For Mo (bcc), the shortest interatomic distance should reach 2.718 Å, give or take 0.002 Å. The setting varied is the uniaxial strain along z, and each run uses LDA in the unnamed code. Runs are available only at the following settings: -3, -2.5, -2, -1.5, -1, -0.5, 0, +1.5, +2, +2.5 and +3 %.

Starting at +2 %, the calculation gives 2.713 Å.

At this point the value is too low. We know that stretching a crystal usually moves its atoms apart. Following that, the next choice is +2.5 %, and the result is 2.717 Å. That is within the tolerance of the target, so the search ends after two runs in total.